Among 15 crystals that contain sulfur, we seek one whose minimum direct gap is 2.55 eV within 0.07 eV, calculating candidates one by one with PBEsol+D3 in SIESTA. All structures had been relaxed beforehand at the PBE+D3(BJ) level. The following table lists the known mean atomic mass of all candidates.

| candidate | mean atomic mass (u) |
|---|---|
| AlGa2In3Se3S3 (Cm) | 70.33 |
| ZnGa2S4 (I-4) | 47.58 |
| As2S3 (C2/m) | 49.20 |
| Bi2S3 (C2/m) | 102.83 |
| GaTlS2 (P3m1) | 84.56 |
| GaIn3S4 (P3m1) | 67.80 |
| SnSeS (P3m1) | 76.58 |
| ZnGa2S4 (spinel) | 47.58 |
| BiSbS3 (C2/m) | 85.38 |
| ZnGa2S4 (R-3m) | 47.58 |
| In2SeS (P-3m1) | 85.17 |
| ZnGa2S4 (I-42m) | 47.58 |
| Al2Tl2Se3S (P3m1) | 91.46 |
| Sn2Se3S (C2/m) | 84.40 |
| GaIn2Se2S (Cm) | 81.56 |

In earlier results for crystals that contain sulfur, the mean atomic masses and minimum direct gaps have mostly moved in opposite directions, a higher mean atomic mass usually meaning a smaller minimum direct gap. The selection follows this pattern. First in line is Bi2S3, with a calculated minimum direct gap of 1.12 eV. The next candidate, GaIn3S4, has a lower mean atomic mass, namely 67.80 u, since the last result was too low. Its value is 0.79 eV. That GaIn3S4 moves the result away from the target indicates that the mean atomic mass is only a partial guide. The search is continued. To raise the result, a candidate with a lower mean atomic mass is needed, and ZnGa2S4 (I-4) (47.58 u) is calculated next, giving 2.53 eV. The target of 2.55 eV is matched to within the tolerance, and the search among the crystals stops here.